# Biaxial strain in the (0001) plane and the volume per atom of BaAlSiH (P3m1)

The task is to find the biaxial strain in the (0001) plane at which the volume per atom of BaAlSiH (P3m1) reaches 20.53 Å³, within 0.03 Å³. PET-MAD-S 1.6 calculations in UPET 0.3.1 provide the answer. We can run calculations only at -2.4, -1.6, -0.8 and 0 %.

We start at −0.8 % and obtain 20.96 Å³.

The current result is too high, and stretching a crystal usually gives it more volume. The search therefore tries −2.4 % next and obtains 20.55 Å³.

This lies within the tolerance around the target of 20.53 Å³, so the search stops after two runs.